Problem: find one of 13 crystals that contain lithium with a transverse speed of sound of 1.391 km/s, allowing 0.100 km/s. Calculations use r2SCAN in the unnamed plane-wave code, one candidate at a time. The table lists the mean nearest-neighbour distance of every candidate, taken from earlier calculations.

| candidate | structure | mean nearest-neighbour distance (Å) |
|---|---|---|
| LiAgO | I4/mmm | 1.976 |
| Li2ScInO4 | I-4m2 | 2.128 |
| Li2ZnAl | F-43m | 2.674 |
| Ba2LiRuO6 | Fm-3m | 2.104 |
| LiNbO3 | R-3 | 1.936 |
| Li2In4Bi2Se3S | C2 | 2.604 |
| LiCo2Si | Heusler | 2.342 |
| LiCoIrSi | F-43m | 2.430 |
| LiIn3 | Cu3Au type | 3.190 |
| Li8TiO6 | P6_3cm | 1.897 |
| LiHf2 | I4/mmm | 3.028 |
| Li8GeO6 | P6_3cm | 1.877 |
| LiIr2Si | Heusler | 2.498 |

The choice is guided by a trend seen in earlier results for crystals that contain lithium: a larger mean nearest-neighbour distance mostly comes with a lower transverse speed of sound.

For Li8GeO6, the first candidate, the calculation gives 4.597 km/s. This result is too high. A crystal with a larger mean nearest-neighbour distance is tried next. That is LiHf2, with a mean nearest-neighbour distance of 3.028 Å. It gives 1.754 km/s. A straight line through the last two results puts the target at a mean nearest-neighbour distance of about 3.175 Å. Of the remaining candidates, LiIn3 comes nearest (3.190 Å). It gives 1.409 km/s. The search therefore ends with this crystal.